At what share of P replaced by As is the volume per atom of Ga2InP3 (Cm) equal to 22.18 Å³, within 0.10 Å³? PBEsol calculations in VASP give the answer. Calculations can be done at 0, 16.7, 50, 83.3 and 100 % and at no other setting.

The first run, at 100 %, gives 24.46 Å³. Starting at the extreme setting left a value that is too high. Every remaining setting lies on one side. The next run uses 83.3 % and gives 23.97 Å³. A straight line through the two latest runs points to about 22 %. The run at 16.7 %, closest to it, gives 22.18 Å³. The result lies within the tolerance, so no further run is needed.